## Search among films that contain germanium for a crystal with a given minimum direct gap

The aim is to find, among 13 films that contain germanium, a crystal whose minimum direct gap is within 0.100 eV of 3.438 eV. Each candidate is calculated in turn with LDA in CP2K 2026.2.

The mean nearest-neighbour distance of each candidate, known from earlier calculations, is listed below.

<table>
<tr><th>candidate</th><th>crystal structure</th><th>film</th><th>mean nearest-neighbour distance (Å)</th></tr>
<tr><td>Ge3Pb2Te5(11-20)</td><td>–</td><td>10 Å, Pb at the surface</td><td>2.813</td></tr>
<tr><td>Ge2SnTe2Se(11-20)</td><td>P3m1</td><td>8.4 Å</td><td>2.699</td></tr>
<tr><td>Zn2Ge2As3P(110)</td><td>–</td><td>8 Å, P at the surface</td><td>2.340</td></tr>
<tr><td>Sc2GeTe4(100)</td><td>I-4m2</td><td>5.8 Å</td><td>2.737</td></tr>
<tr><td>Ge3TeSeS(010)</td><td>Cm</td><td>5.9 Å</td><td>2.459</td></tr>
<tr><td>MgZnGe3O8(100)</td><td>–</td><td>10 Å, Zn at the surface</td><td>1.874</td></tr>
<tr><td>Ge3N4(0001)</td><td>P6_3/m</td><td>7.7 Å</td><td>1.767</td></tr>
<tr><td>SiGeO4(100)</td><td>P-42_1m</td><td>4.3 Å</td><td>1.725</td></tr>
<tr><td>HgGeSb2(11-20)</td><td>R3m</td><td>4.5 Å</td><td>2.589</td></tr>
<tr><td>SiGe2Pb(11-20)</td><td>P3m1</td><td>8.3 Å</td><td>2.430</td></tr>
<tr><td>Si2Ge2SnC(100)</td><td>Imm2</td><td>3.8 Å</td><td>2.013</td></tr>
<tr><td>GeTe(11-20)</td><td>–</td><td>8 Å, Ge at the surface</td><td>2.761</td></tr>
<tr><td>Al2Ge2O7(001)</td><td>C2/c</td><td>4.6 Å</td><td>1.679</td></tr>
</table>

Previous results for films that contain germanium link a larger mean nearest-neighbour distance mostly to a smaller minimum direct gap, and the choice is based on this.

1. We start with Ge3Pb2Te5(11-20), whose minimum direct gap comes out as 0.276 eV.
2. The value falls short of the target, so Al2Ge2O7(001), with a smaller mean nearest-neighbour distance of 1.679 Å, comes next and gives 3.485 eV.

The search therefore ends here, with this crystal as the one sought.